We asked at which biaxial strain in the (001) plane the density of ScAlCu2O4 (C2/m) reaches 4.755 g/cm³, to within 0.004 g/cm³, and answered this with PBEsol calculations in VASP. The setting can take only the values 0, +0.5, +1 and +1.5 %, and no other values were available for the calculations.

At 0 %, the first calculation yields 4.836 g/cm³.

At this point the value is too high. It is known that stretching a crystal usually lowers its density. Following this, we chose +0.5 %, which gives 4.808 g/cm³.

Fitting a straight line to the last two points gives an estimate of about +1.45 %. The next run is at the nearest available setting, +1.5 %, and gives 4.755 g/cm³.

With this, the target of 4.755 g/cm³ is met within the tolerance, and the search is finished after three runs.